The question was at which biaxial strain in the (001) plane the product of resistivity and mean free path of Ir (fcc) reaches 3.75 ×10⁻¹⁶ Ω m², to within 0.01 ×10⁻¹⁶ Ω m². I've tried to answer it with WC calculations in FLEUR. The crystal structures themselves come from an earlier relaxation with PBEsol. The set-up only allows runs at -1.5, 0, +1.5 and +3 %, so I can't check any intermediate values.

The first run, at 0 %, gave 3.70 ×10⁻¹⁶ Ω m². That is below the target. To see which way the value moves, a second run was needed, and at +3 % it gave 3.75 ×10⁻¹⁶ Ω m². That falls within the tolerance, so no further runs were needed.